## Picking from crystals that contain iron by density of states near the Fermi level

Among 14 crystals that contain iron I want to find one with a density of states near the Fermi level of 1.7 states/eV per atom, within 0.1 states/eV per atom. The density of states near the Fermi level is computed with AM05 in Quantum ESPRESSO 7.5 for one candidate after another. I should add that the structures themselves were relaxed earlier with PBE, not with the method used for these values. The table below lists the mean atomic mass of each candidate, which is already known.

\begin{tabular}{lrr}
\hline
candidate & structure & mean atomic mass (u) \\
\hline
FeCoB2 & I-4m2 & 34 \\
Sr2FeNiO6 & P4/mmm & 39 \\
Fe3Pt & Cu3Au type & 91 \\
Fe2Ni3Pt2 & I4/mmm & 97 \\
Fe2Pd3Pt2 & I4/mmm & 117 \\
FePt & CsCl type & 125 \\
FeNi & CsCl type & 57 \\
FeCoB2 & Pmn2\_1 & 34 \\
MnFeNi6 & P4/mmm & 58 \\
Mn3GaFe3Bi & P-6m2 & 76 \\
FeSb & NiAs type & 89 \\
CdFe2Hg & Heusler & 106 \\
FeNi & R-3m & 57 \\
Fe2CoPd & P4/mmm & 69 \\
\hline
\end{tabular}

Among crystals that contain iron, a higher mean atomic mass has mostly gone with a higher density of states near the Fermi level in earlier results, so I let that steer the search.

To begin, I calculate FeCoB2 (I-4m2) and obtain a density of states near the Fermi level of 0.5 states/eV per atom. Since the value lies below the target, I choose a crystal with a higher mean atomic mass. This is CdFe2Hg (106 u), which gives 2.1 states/eV per atom. A linear estimate from the last two runs gives a mean atomic mass of about 88 u. The closest candidate still available is FeSb, at 89 u, and it comes out at 1.0 states/eV per atom. From a linear estimate based on the last two results, the target should lie near a mean atomic mass of 100 u. The closest remaining candidate is Fe2Ni3Pt2 (97 u). It gives 1.7 states/eV per atom. That meets the target 1.7 states/eV per atom within the tolerance, so the search ends with this crystal.